Using PBE in VASP, we look for the strain along [001] under uniaxial stress at which SiSn3O8 (Cmmm) reaches a volume per atom of 11.39 Å³, allowing a deviation of 0.01 Å³. It is worth keeping in mind that the runs are limited to a fixed set of settings, namely 0, +1, +2 and +3 %.

A first calculation at 0 % yields 11.36 Å³.

As stretching a crystal usually gives it more volume, and the present value is too low, the search moves towards +1 %. With this setting we obtain 11.39 Å³. Since this lies within the tolerance, no further runs are needed. In total the search took two runs.